Which of 16 crystals of space group Pmmm reaches a density of 8.9 g/cm³, within 0.3 g/cm³? Each candidate is calculated in turn with PBEsol in VASP.

For all candidates, the mean atomic mass is known in advance:

```
candidate    mean atomic mass (u)
TaCo2Mo                        99
Na3Ag3P2                       57
HfSi3O8                        33
KNaTaNbO6                      43
HfZnCdPd                      116
TaNbAl12W2                     60
Pb8Te7S                       161
TaNbAl12Mo2                    49
Mg3ZnO4                        25
Ti2AlGa                        48
ZnGaCu                         66
Sc4GaInN6                      37
ZrWSi2                         83
Mg3CdTe2Se2                    75
CdSnB4                         46
NbCoIrRu                      111
```

The choice is guided by earlier results for crystals of space group Pmmm, in which the density is mostly higher where the mean atomic mass is higher. The first candidate is TaNbAl12W2, with a density of 6.6 g/cm³. This result is too low, so a crystal with a higher mean atomic mass is taken next: ZrWSi2, with a mean atomic mass of 83 u. It gives 8.7 g/cm³. This is the crystal in question, and no further candidates need be examined.